# Searching crystals that contain zinc for a given formation energy

The task is to pick, from 15 crystals that contain zinc, a crystal whose formation energy is -1.1424 eV/atom, within 0.0900 eV/atom. The formation energy is computed with PBE in CP2K, one candidate after another. For each candidate, the known mean atomic mass is given in the following table.

```
candidate	structure	mean atomic mass (u)
Zn3SeO2	Imm2	51.2
CaZn2SbP	P3m1	64.7
LiZn2Ir	Heusler	82.5
MgZn2O3	Cm	33.8
Zn2AlGa2InO8	Cm	38.6
MgZnAl4O8	F-43m	23.3
ZnNiCu2	P4/mmm	62.8
ZrTiZn2O6	R-3	36.6
Zn2SiSnO6	Cm	37.4
SrMgZnN2	P2/m	41.1
ZnTeO4	F-43m	42.8
ZnCd2HgSe3S	Pm	95.0
Na2ZnGeO4	C2/m	31.0
MgZnO2	P-6m2	30.4
Zn4Ni3Pt	R3	79.1
```

In crystals that contain zinc, the mean atomic mass and formation energy have tended to move together in earlier results: a higher mean atomic mass mostly means a higher formation energy. That guides the search. The first candidate is ZnCd2HgSe3S, with a formation energy of -0.5316 eV/atom. This is too high. Going to a lower mean atomic mass leads to Zn4Ni3Pt, at 79.1 u, which gives -0.2075 eV/atom. The result for Zn4Ni3Pt moved away from the target, against the rule of thumb, so the mean atomic mass is not the only thing that matters here. Since the result is too high, I moved to a crystal with a lower mean atomic mass, namely Zn3SeO2 (51.2 u), which gives -1.0842 eV/atom. So this is the one, and the search ends after three runs.